# What biaxial strain in the (0001) plane brings PbSbAsO6 (P312) to the wanted electronic permittivity

We look for the biaxial strain in the (0001) plane that brings the electronic permittivity of PbSbAsO6 (P312) to 4.45, allowing a deviation of 0.01. Each run uses PBE in VASP. The available settings are -1, 0, +1 and +2 %, and no other values can be run.

At 0 %, the first calculation gives 4.52. Since the result is too high and one point alone does not give a direction, a second run follows at -1 %. The result is 4.46. This meets the target of 4.45 within the tolerance, and the search ends.